## In search of the right share of Nb replaced by W: the bulk modulus of Nb (bcc)

Calculations with PBE, performed in GPAW 26.7.0, are used to locate the share of Nb replaced by W at which Nb (bcc) has a bulk modulus of 301 GPa, within 7 GPa. Calculations are available only at the following settings: 0, 25, 50, 75 and 100 %.

The search begins at 50 %, where the result is 236 GPa. This is too low, and a single run does not show which way to go, so a second run is made at 25 %. It gives 200 GPa. A straight line through the last two runs reaches the target at about 95 %. The nearest available setting is 100 %, which gives 304 GPa. That is close enough to the target of 301 GPa, so the search stops after three runs.

All runs mentioned in the preceding account appear in the table below, listed in the order in which they were performed.

```
share replaced (%),bulk modulus (GPa)
50,236
25,200
100,304
```